Among 13 crystals that contain oxygen, I look for a band gap of 1.07 eV within 0.20 eV. Each candidate is calculated in turn with LDA in ABINIT 10.8.3. The structures used here had been relaxed beforehand with HSE06, a different method.

The following table lists the mean atomic mass of all candidates, which is known beforehand.

| candidate | mean atomic mass (u) |
|---|---|
| Zr2HfTiO8 (C222) | 44.73 |
| MgSiO3 (Cmcm) | 20.08 |
| Li6PBrO5 (F-43m) | 17.89 |
| SrTiO3 (R-3c) | 36.70 |
| NaLiTa2O6 (R3) | 48.78 |
| Bi2O3 (P-3m1) | 93.19 |
| Ba2Al3InO8 (P3) | 42.74 |
| Li6PClO5 (F-43m) | 14.47 |
| YBiO3 (P3m1) | 69.18 |
| CuScO2 (R-3m) | 35.12 |
| Zr2HfTiS4O4 (C2) | 50.09 |
| LiTaO3 (R3c) | 47.18 |
| Sr2SiO4 (I4/mmm) | 38.19 |

Among crystals that contain oxygen, a higher mean atomic mass has mostly gone with a smaller band gap in earlier results, and I rely on this to choose among the candidates.

The first candidate is Zr2HfTiO8, for which I obtain 3.01 eV.

Since the value is too high, the next candidate should have a higher mean atomic mass. I take YBiO3 (69.18 u), which yields 2.59 eV.

With the result above the target, I move to Bi2O3, whose mean atomic mass of 93.19 u is higher. The calculation gives 1.10 eV.

The value agrees with 1.07 eV within the tolerance, so this crystal is the answer to the search.